Finding a crystal with a wanted formation energy among crystals of space group P2/m

Using GPAW with PBE+D3(BJ), the formation energy is calculated for one candidate at a time, to find which of 15 crystals of space group P2/m has a value of -0.75 eV/atom, within 0.04 eV/atom.

The table below lists the mean nearest-neighbour distance of each candidate, taken from earlier calculations.

| candidate | mean nearest-neighbour distance (Å) |
|---|---|
| ZrSnTe4 | 2.90 |
| Sb4Te3Se3 | 2.90 |
| PtSnTe4 | 2.77 |
| HfVS4 | 2.42 |
| Bi2Te2Se | 2.98 |
| NiSbTe4 | 2.69 |
| VPtSe2S2 | 2.43 |
| Bi4Te3S3 | 2.86 |
| Hf3TiS8 | 2.49 |
| InCuI2Br2 | 2.70 |
| InAgI2Br2 | 2.80 |
| NbVSe4 | 2.52 |
| PtSnSe2S2 | 2.48 |
| TaPtTe4 | 2.73 |
| Bi2SeS2 | 2.80 |

Previous results for crystals of space group P2/m indicate that the formation energy is mostly higher where the mean nearest-neighbour distance is larger. This relation guided the search.

The first calculation is for Hf3TiS8 and gives -1.62 eV/atom. The value is too low. The next choice is therefore Bi4Te3S3, which has a larger mean nearest-neighbour distance of 2.86 Å, and its result is -0.31 eV/atom. The last two results give a straight line. The target lies at a mean nearest-neighbour distance of about 2.74 Å. Of the candidates left, TaPtTe4 is closest (2.73 Å). It gives -0.21 eV/atom. With TaPtTe4, the value moved away from the target instead of closer, which shows that the mean nearest-neighbour distance does not decide everything. The search therefore continues. Since the result is above the target, a crystal with a smaller mean nearest-neighbour distance is chosen next. This is NbVSe4, whose mean nearest-neighbour distance is 2.52 Å, and it gives -0.76 eV/atom. This result is close enough to the target of -0.75 eV/atom, so the search ends with this crystal after four runs.